A search among films that contain silicon for a given ionisation energy

The question here is which of 12 films that contain silicon has an ionisation energy of 4.52 eV, within 0.09 eV, where the ionisation energy is calculated with PBEsol in VASP one candidate at a time.

We start from the band gap of each candidate, which earlier calculations provide, as shown in the following table.

\begin{tabular}{lrrr}
\hline
candidate & crystal structure & film & band gap (eV) \\
\hline
TaSi2C3(11-20) & P3m1 & 6.3 Å & 0.22 \\
In2SiSnO7(010) & Cm & 8.9 Å & 2.12 \\
SiGeSnN4(010) & P2\_1/m & 7.8 Å & 0.28 \\
Si6SO11(10-11) & – & 14 Å, S at the surface & 1.25 \\
SiC(10-10) & wurtzite & 8.0 Å, H-capped & 2.81 \\
Si5Ge(100) & I-4m2 & 7.8 Å, H-capped & 1.08 \\
Si2GeSn(11-20) & R3m & 8.1 Å, H-capped & 1.03 \\
CsRbSiI5Br(010) & Imm2 & 15.9 Å & 0.31 \\
Si3Ge2Sn(010) & Imm2 & 6.0 Å, H-capped & 1.01 \\
SiGe2Sn(10-10) & P6\_3mc & 10.7 Å, H-capped & 0.38 \\
Mg2Si(111) & antifluorite & 18.3 Å & 0.31 \\
Mg2SiO4(010) & Pbam & 13.2 Å & 3.67 \\
\hline
\end{tabular}

The choice is guided by a pattern seen in earlier results for films that contain silicon: a larger band gap mostly comes with a higher ionisation energy.

1. For Si5Ge(100), the first candidate, the calculation yields 4.67 eV.
2. The target lies below this value. The next crystal should have a smaller band gap, and Si3Ge2Sn(010), at 1.01 eV, is chosen. Its result is 4.51 eV.

This crystal therefore fulfils the search, which ends after two runs.